Minimum optical phonon frequency of Mg2SiO4 (P-3m1) as a function of strain along [0001] under uniaxial stress

Search for the strain along [0001] under uniaxial stress that brings the minimum optical phonon frequency of Mg2SiO4 (P-3m1) to 138.06 cm⁻¹, within 0.40 cm⁻¹. The values are calculated with MACE-MPA-0 in MACE. The calculations can be done at -1, 0, +1 and +2 % and at no other setting.

First run: +1 %, giving 135.51 cm⁻¹. This is too low. One run does not show the direction. A second run at −1 % gives 140.85 cm⁻¹. The last two runs define a straight line. It hits the target near 0.0 %. The run at 0 %, the nearest setting, gives 138.25 cm⁻¹. The tolerance is met. The search stops here.